Candidates among crystals of space group Cm that contain nitrogen with a prescribed bulk modulus

Calculations with PBEsol in the unnamed code, performed for one candidate at a time, were used to find which of 11 crystals of space group Cm that contain nitrogen has a bulk modulus of 275.1 GPa, within 7.0 GPa. For each candidate, the table below lists the formation energy from earlier calculations.

```
candidate      formation energy (eV/atom)
Al5InN6                           -1.1837
Al5Ga3As4N4                       -0.2318
Sc2GaIn2N5                        -0.7298
Zr3HfTi2N6                        -1.8781
CuAg2Se2C3SN3                      0.3201
Al4GaInN6                         -1.0435
TaW2CN2                           -0.6619
ScAlIn2N4                         -0.7445
Al2GaIn3N6                        -0.4805
AlGa3P2N2                         -0.4087
Sc3Al2InN6                        -1.3562
```

Guided by earlier results for crystals of space group Cm that contain nitrogen, candidates were chosen on the basis that a higher formation energy mostly goes with a lower bulk modulus among them.

The first candidate, Al5Ga3As4N4, gives a bulk modulus of 96.3 GPa. With the value below the target, we turned to Sc3Al2InN6, whose formation energy is lower at -1.3562 eV/atom, giving 216.4 GPa. The result falls short of the target. Moving to a lower formation energy, we calculated Zr3HfTi2N6 (-1.8781 eV/atom) and obtained 270.5 GPa. This crystal is therefore the one sought, and the search ended after three runs.